**Screening crystals of two elements by density**

The question is which of the 11 crystals of two elements reaches a density of 14.9 g/cm³ within 0.4 g/cm³. Each candidate gets its own calculation with LDA in SIESTA.

The candidates and their known mean atomic mass are as follows:

| candidate | structure | mean atomic mass (u) |
|---|---|---|
| CoO | P4_2/mmc | 37.47 |
| W3C | Pnma | 140.88 |
| AuPd3 | Cu3Au type | 129.06 |
| AlNi | CsCl type | 42.84 |
| SrSe2 | I4/mmm | 81.85 |
| In4Au | Ccce | 131.25 |
| TiO2 | P4_2/mnm | 26.62 |
| BaO | rock salt | 76.66 |
| SiGe | P3m1 | 50.36 |
| GaTe | P6_3/mmc | 98.66 |
| SiO2 | I4_1/amd | 20.03 |

Among crystals of two elements, those with a higher mean atomic mass mostly have a higher density. Earlier results show this. The search uses it.

First comes W3C, with a density of 18.5 g/cm³.

This is above the target. A candidate with a lower mean atomic mass is needed, and GaTe (98.66 u) is chosen. It gives 5.6 g/cm³.

Joining the last two results with a straight line gives a target mean atomic mass of about 129.10 u. Next is AuPd3, the closest left at 129.06 u. It gives 14.7 g/cm³.

The target is met by AuPd3, with 14.7 g/cm³, after three runs.